We want the volume per atom of ZrMoCN (P-3m1) to come to 12.00 Å³, within 0.05 Å³, by changing the biaxial strain in the (0001) plane. Calculations with PET-MAD-S 1.6 in UPET show when it does. The choice is limited to -3, -1.5, 0, +1.5 and +3 %, the only settings at which runs can be made.

The search begins at +3 %, which gives 12.23 Å³. The current value is too high. Since stretching a crystal usually gives it more volume, we choose +1.5 %, and the result is 11.98 Å³. That is close enough to 12.00 Å³, so we stop. Between the runs, exactly 12.00 Å³ would lie at about +1.62 %, by interpolation.